We search 10 crystals of four elements for one with a Young's modulus of 197 GPa to within 7 GPa, computing each candidate in turn with SevenNet-0 in SevenNet 0.13.0. Earlier calculations give the mean nearest-neighbour distance of each candidate:

| candidate | mean nearest-neighbour distance (Å) |
|---|---|
| VSn3TeS7 (R3m) | 2.512 |
| TaInSi2O8 (I-4m2) | 1.722 |
| ZnIn4HgO8 (F-43m) | 2.164 |
| ZrTiNb2Si4 (Pm) | 2.532 |
| BaSn2PbO6 (Pmm2) | 2.208 |
| Sr2ZrSnO6 (C2/m) | 2.180 |
| YScSi2O7 (C2/c) | 1.739 |
| Sc2Al2SiO8 (C2/m) | 1.867 |
| AlGa2Ag3Se6 (C2) | 2.508 |
| CaHf2PbO6 (P4/mmm) | 2.222 |

The choice of the next candidate follows a trend seen in earlier results for crystals of four elements: a larger mean nearest-neighbour distance mostly accompanies a lower Young's modulus.

The search begins with VSn3TeS7. Its calculated Young's modulus is 37 GPa. To raise the result, the search moves to a smaller mean nearest-neighbour distance with YScSi2O7 (1.739 Å), which gives 154 GPa. Since the value lies below the target, we choose TaInSi2O8, a crystal with a smaller mean nearest-neighbour distance (1.722 Å). It returns 218 GPa. No remaining candidate has a mean nearest-neighbour distance in the expected range of 1.722 Å to 1.739 Å, a range that follows from the results and the search rule together. The search therefore stops after three runs. The closest result is 218 GPa, for TaInSi2O8.